Matching a target density of states near the Fermi level within a set of crystals of space group R-3m that contain nitrogen

Among 16 crystals of space group R-3m that contain nitrogen, the goal is a density of states near the Fermi level of 0.46 states/eV per atom, within 0.02 states/eV per atom. Candidates are calculated individually with PBE using CP2K.

For each candidate we already have the mean nearest-neighbour distance from earlier calculations:

\begin{tabular}{lr}
\hline
candidate & mean nearest-neighbour distance (Å) \\
\hline
HfNb4C2N3 & 2.227 \\
ZrWN2 & 2.205 \\
V2N & 2.000 \\
Al2PN & 2.237 \\
Ti4C3N & 2.138 \\
ZrNb4C2N3 & 2.229 \\
Nb4VN5 & 2.174 \\
Zr2Hf2C3N & 2.312 \\
Zr3TiN4 & 2.246 \\
Ti2CN & 2.144 \\
TiNb4C2N3 & 2.205 \\
W2N & 2.166 \\
Zr5C2N3 & 2.316 \\
Hf2CN & 2.286 \\
Hf3Nb2N5 & 2.231 \\
TiSnN2 & 2.245 \\
\hline
\end{tabular}

Earlier results for crystals of space group R-3m that contain nitrogen suggest that a larger mean nearest-neighbour distance usually goes with a lower density of states near the Fermi level, and we use that to guide the choice.

First up is Hf3Nb2N5, and its density of states near the Fermi level is 0.34 states/eV per atom. That is too low, so the next candidate should have a smaller mean nearest-neighbour distance: Nb4VN5, with 2.174 Å. It gives 0.59 states/eV per atom. This is too high. Going to a larger mean nearest-neighbour distance leads to ZrNb4C2N3, at 2.229 Å, which gives 0.42 states/eV per atom. A straight line through the last two results puts the target at a mean nearest-neighbour distance of about 2.216 Å. Of the remaining candidates, HfNb4C2N3 is closest, at 2.227 Å, and it gives 0.41 states/eV per atom. Against the trend, HfNb4C2N3 ends up further from the target. That means the mean nearest-neighbour distance does not account for everything. Since the result is too low, I moved to a crystal with a smaller mean nearest-neighbour distance, namely ZrWN2 (2.205 Å), which gives 0.47 states/eV per atom. That is within tolerance, so this crystal is the answer to the search.